Calculations with PBE+D3(BJ) in Quantum ESPRESSO are used to find the biaxial strain in the (010) plane at which the mean nearest-neighbour distance of InS (C2/m) equals 2.596 Å to within 0.002 Å. The available settings are limited to 0, +1, +2 and +3 %, and no runs are possible in between.

A first run at 0 % gives a value of 2.550 Å. The result so far is too low, and stretching a crystal usually moves its atoms apart. On that basis the search continues with +1 %, which returns 2.565 Å.

The last two runs, joined by a straight line, point to roughly +3.1 %. Run at +3 %: 2.595 Å. This is within tolerance of the target, and the search ends.